## Biaxial strain in the (001) plane required for a target volume per atom in SrCaTa2O6 (Imm2)

The aim is to find the biaxial strain in the (001) plane at which SrCaTa2O6 (Imm2) has a volume per atom of 12.39 Å³, to within 0.03 Å³. Calculations were performed with PET-OMAD-S using UPET. Results exist for the settings -3.6, -2.4, -1.2 and 0 % only. Intermediate settings were not computed.

Starting at -3.6 %, the value obtained is 12.02 Å³.

As stretching a crystal usually gives it more volume, and the value obtained so far was too low, the search continued with -2.4 %. The result was 12.20 Å³.

On a straight line through the last two results, the target lies at approximately -1.1 %. At -1.2 %, the closest available setting, the value is 12.38 Å³.

This value lies within the tolerance of the target, and the search stops after three runs.